Selecting from crystals of space group I-4m2 by bulk modulus

Sought: a crystal among 16 crystals of space group I-4m2 with a bulk modulus of 30.1 GPa, to within 7.0 GPa. Calculations use MACE-MPA-0 in MACE, one candidate after another.

The table lists the formation energy for each candidate, taken from earlier calculations.

```
candidate     formation energy (eV/atom)
ScAl2Ga4InN8                      -0.763
GaIn4Sb5                          -0.122
MgGaCu2                           -0.111
AlIn2Sb2P                         -0.154
RbMg2AsSe                         -0.775
MgHg4S5                           -0.387
ErCoAgB2                          -0.101
Cu2AgPt                           -0.011
In3SbAs2                          -0.191
HfCoPdSi2                         -0.709
LaNbGe2O8                         -2.367
AlIn2As3                          -0.305
ZrHfSiGeO8                        -3.014
Ge3SnPb2                           0.180
ScTaSi2O8                         -3.095
Hf2SiSnO8                         -2.911
```

Among crystals of space group I-4m2, a higher formation energy mostly goes with a lower bulk modulus, according to earlier results. The choice of candidate follows this.

The first calculation, for MgHg4S5, gives 49.1 GPa. That lies above the target. Choosing a higher formation energy leads to ErCoAgB2, at -0.101 eV/atom, which gives 137.6 GPa. ErCoAgB2 goes the wrong way, which shows that formation energy is not all that matters. The search continues from here. Since the value is too high, Ge3SnPb2 follows, with its higher formation energy of 0.180 eV/atom. The result is 33.8 GPa. It is therefore the crystal that was sought, and no further candidates need checking.